Calculations in VASP 6.6.1 with PBEsol are used here. They should find the biaxial strain in the (0001) plane at which BaCaSb4O12 (P-31m) reaches a density of 5.488 g/cm³, within 0.009 g/cm³. Only a limited set of settings is available. It consists of -1.6, -0.8, 0, +0.8 and +1.6 %.

Run one is at 0 %. It yields 5.398 g/cm³.

Our value is too low. Because stretching a crystal usually lowers its density, the search moves toward -0.8 %. That run gives 5.442 g/cm³.

By a straight line through the last two points, the target lies at about -1.64 %. The run at -1.6 %, the nearest setting, gives 5.486 g/cm³.

That is close enough to 5.488 g/cm³. The search stops after three runs.